# Adjustment of strain along [001] under uniaxial stress to reach a chosen volume per atom for TiN (rock salt)

The question addressed here is at which strain along [001] under uniaxial stress the volume per atom of TiN (rock salt) equals 9.279 Å³ to within 0.007 Å³. Calculations with GFN1-xTB in tblite are used to answer it. The available runs are restricted to the settings 0, +1.2, +2.4 and +3.6 %.

The search starts at 0 %, where the result is 9.187 Å³.

It is known that stretching a crystal usually gives it more volume. With the present value too low, the appropriate next setting is +2.4 %, and it gives 9.274 Å³.

With this result the target of 9.279 Å³ is met within the tolerance, and the search ends.